# Which of the crystals that contain arsenic has the Young's modulus we are after?

We are looking for a crystal with a Young's modulus of 77.3 GPa, within 8.0 GPa, among 12 crystals that contain arsenic. The Young's modulus of each candidate is calculated with PET-OMAD-S in UPET, one by one.

Previous calculations provide a starting point: the volume per atom of each candidate, shown here.

| candidate | structure | volume per atom (Å³) |
|---|---|---|
| Al3Ga3In2As6N2 | C2 | 20.561 |
| Lu4Sb2AsP | P2/m | 24.110 |
| Li2TaAsO6 | P4/m | 10.321 |
| GaIn4As5 | Cm | 27.091 |
| Nb2AsP | Imm2 | 16.386 |
| Zn6As3P | R-3m | 19.372 |
| ZnSiAs2 | I-42d | 21.387 |
| In3AgSbAsSe2 | Pm | 29.286 |
| Mg6BiAs3 | Cm | 22.841 |
| Al4As3P | Cc | 22.244 |
| Al4GaIn3As8 | Amm2 | 24.737 |
| W3As4 | I4/mmm | 15.715 |

Past results for crystals that contain arsenic point the way, since a larger volume per atom in these crystals has mostly come with a lower Young's modulus.

In3AgSbAsSe2 goes first, and its Young's modulus comes out at 46.0 GPa. The value lies below the target. A crystal with a smaller volume per atom should help, so GaIn4As5 (27.091 Å³) is next, giving 67.0 GPa. A straight line through the last two results puts the target at a volume per atom of about 26.014 Å³. Of the crystals left, Al4GaIn3As8 comes closest, at 24.737 Å³, and it gives 77.5 GPa. That matches the target of 77.3 GPa, so this crystal is the one the search was after.